Here it is shown how one of 13 crystals that contain lutetium can be found with a density within 0.20 g/cm³ of 9.56 g/cm³. Each calculation is made with WC in GPAW and covers a single candidate.

The following table lists the mean atomic mass of each candidate, which is already known.

```json
[
  {"candidate": "LaLuO3 (P-6m2)", "mean atomic mass (u)": 72.4},
  {"candidate": "LuBi (rock salt)", "mean atomic mass (u)": 192.0},
  {"candidate": "LuH2 (fluorite)", "mean atomic mass (u)": 59.0},
  {"candidate": "LuTaO4 (P-4m2)", "mean atomic mass (u)": 70.0},
  {"candidate": "LuGa5Co (P4/mmm)", "mean atomic mass (u)": 83.2},
  {"candidate": "Lu2Pd2Pb (P4/mbm)", "mean atomic mass (u)": 154.0},
  {"candidate": "LuScO3 (P3m1)", "mean atomic mass (u)": 53.6},
  {"candidate": "LaLuO3 (P3m1)", "mean atomic mass (u)": 72.4},
  {"candidate": "LuMg (CsCl type)", "mean atomic mass (u)": 99.6},
  {"candidate": "Lu3InN (Pm-3m)", "mean atomic mass (u)": 130.7},
  {"candidate": "LuNiBi (half-Heusler)", "mean atomic mass (u)": 147.5},
  {"candidate": "LuAu (CsCl type)", "mean atomic mass (u)": 186.0},
  {"candidate": "Lu2SeO2 (P-3m1)", "mean atomic mass (u)": 92.2}
]
```

In earlier results for crystals that contain lutetium, crystals with a higher mean atomic mass mostly showed a higher density. Candidates are therefore picked with this trend in mind.

To begin with, the density of LuScO3 is calculated. It is 7.59 g/cm³.

This result is too low, so a crystal with a higher mean atomic mass is chosen next: Lu2SeO2, whose mean atomic mass is 92.2 u. It gives 9.59 g/cm³.

Since the result is close enough to the target, 9.56 g/cm³, this crystal is taken as the answer.